## Finding a crystal with a given effective hole mass among crystals of space group C2

To find which of 9 crystals of space group C2 reaches an effective hole mass of 0.59 mₑ within 0.02 mₑ, candidates are calculated in turn with r2SCAN in VASP 6.6.1. The table below gives the band gap of each candidate, taken from earlier calculations.

| candidate | band gap (eV) |
|---|---|
| Al5As2P3 | 1.835 |
| Cd2Si2SbAs3 | 0.743 |
| ScAl2In3N6 | 2.171 |
| Si11C | 0.543 |
| Zr3Ge3N8 | 1.997 |
| Zn4Hg2Te4SeS | 0.638 |
| In5As2P3 | 0.644 |
| Ga5As2P3 | 1.737 |
| B5As2P3 | 1.386 |

Earlier results for crystals of space group C2 show that those with a larger band gap mostly have a larger effective hole mass. This trend guides the choice of the next candidate.

1. We begin with Cd2Si2SbAs3, for which the calculation gives 0.13 mₑ.
2. As the result falls short of the target, we turn to a crystal with a larger band gap, namely Ga5As2P3 (1.737 eV), which yields 0.19 mₑ.
3. Since the last result is too low, ScAl2In3N6 is chosen next for its larger band gap of 2.171 eV. The calculation gives 0.60 mₑ.

The value of 0.60 mₑ for ScAl2In3N6 satisfies the target of 0.59 mₑ, and the search is complete after three runs.